**Tuning the lattice parameter c of Si4C (I-4m2) by varying the share of Si replaced by Sb**

In this example, the share of Si replaced by Sb is sought at which the lattice parameter c of Si4C (I-4m2) reaches 25.4198 Å, within 0.0200 Å. The question is answered by calculations with r2SCAN in VASP 6.6.1. For this question, the settings at which runs can be carried out are 0, 2.5, 6.25 and 12.5 %, and no others.

First, the calculation is run at 12.5 %, giving 25.9728 Å. The first run was made at an end of the range, and the value obtained was too high. Only the settings on one side therefore remain, so 2.5 % is tried next. It gives 25.4761 Å. The value has moved towards the target, but not far enough. So the setting is moved further in the same direction, to 0 %, where 25.4327 Å is obtained. The result is close enough to the target, 25.4198 Å, and no further runs are needed. In total, three runs were made.